## A search of films that contain aluminium for a given surface energy

Goal: a surface energy of 0.95 J/m², within 0.02 J/m², among 9 films that contain aluminium. Candidates are run singly with PET-OMat-S+D3(BJ) in UPET 0.3.1. Earlier calculations give the mean nearest-neighbour distance for each candidate:

\begin{tabular}{lrrr}
\hline
candidate & crystal structure & film & mean nearest-neighbour distance (Å) \\
\hline
Al3InAs4(010) & Cm & 8.2 Å & 2.47 \\
AlIn3P4(11-20) & P3m1 & 4.1 Å & 2.44 \\
AlB3As2P2(010) & Cm & 6.8 Å & 2.03 \\
AlB2AsP2(010) & Imm2 & 5.2 Å & 2.06 \\
InAlSb2(11-20) & R3m & 6.7 Å & 2.71 \\
AlInP2(100) & P-4m2 & 14.0 Å & 2.42 \\
Al2InSb2As(010) & Cm & 6.6 Å & 2.56 \\
GaAlP2(100) & P-4m2 & 9.6 Å & 2.34 \\
AlInAsP(11-20) & R3m & 6.1 Å & 2.43 \\
\hline
\end{tabular}

The choice is guided by earlier results for films that contain aluminium: where the mean nearest-neighbour distance is larger, the surface energy is mostly lower. Starting with Al3InAs4(010), the calculated surface energy is 0.85 J/m². The value is too low. AlInP2(100), whose mean nearest-neighbour distance is smaller at 2.42 Å, gives 0.95 J/m². The result lies within the tolerance, so the search stops at this crystal.